The question considered here is which of 10 crystals of space group P3m1 that contain iodine reaches a formation energy of -0.9174 eV/atom to within 0.0400 eV/atom. Calculations in GPAW with PBE+D3(BJ) address it, candidate by candidate.

The following table lists the volume per atom of the candidates, taken from earlier calculations.

```
candidate	volume per atom (Å³)
NaSbI2Cl2	30.7
Cu2SbI	25.6
LiAuIBr	28.0
AgAuIBr	28.7
CdPb2I6	39.4
Zn2IN	19.5
ZnPbI4	36.0
AuSbI2Cl2	29.4
CuSbI2Cl2	27.8
AgSbI2Cl2	28.8
```

Earlier results for crystals of space group P3m1 that contain iodine show that those with a larger volume per atom mostly have a lower formation energy. This tendency guides the choice of candidates here. As the first candidate, Cu2SbI is calculated, yielding a formation energy of 0.0381 eV/atom. Since the result exceeds the target, the next candidate is chosen with a larger volume per atom. This is CdPb2I6, with a volume per atom of 39.4 Å³, and its calculation yields -0.9129 eV/atom. The deviation from the target lies within the tolerance. This crystal is accordingly the one sought, found after two runs.